Searching among crystals that contain oxygen for a crystal with a given band gap

I want to find, among 13 crystals that contain oxygen, one with a band gap of 1.30 eV within 0.20 eV. Each candidate is calculated separately with PBE+D4 in VASP. All structures were first relaxed with PBEsol, and I used them as they were. The mean atomic mass of each candidate is already known and listed below.

\begin{tabular}{lrr}
\hline
candidate & structure & mean atomic mass (u) \\
\hline
Na2HIO & Pnma & 38.0 \\
Mg2CdHg3O6 & R3 & 71.6 \\
Li2HIO & Pnma & 31.6 \\
CaMgSi2O6 & R-3 & 21.7 \\
Bi2O3 & P2\_1/c & 93.2 \\
Cu2HIO & Pnma & 54.2 \\
Ag2HIO & Pnma & 71.9 \\
Au2O3 & Fdd2 & 88.4 \\
GaInO3 & R-3 & 46.5 \\
MgZnO2 & P4/mmm & 30.4 \\
LiCu7O4 & C2/m & 43.0 \\
Zn3CdSO3 & Pm & 48.6 \\
MgZnAl4O8 & F-43m & 23.3 \\
\hline
\end{tabular}

Earlier results for crystals that contain oxygen show that those with a higher mean atomic mass mostly have a smaller band gap. I use this to choose the next candidate.

1. I begin with CaMgSi2O6 and get a band gap of 5.33 eV.
2. The result is above the target. Next I try Ag2HIO, whose mean atomic mass is higher (71.9 u), and obtain 1.25 eV.

This is the crystal I was looking for, found after two runs.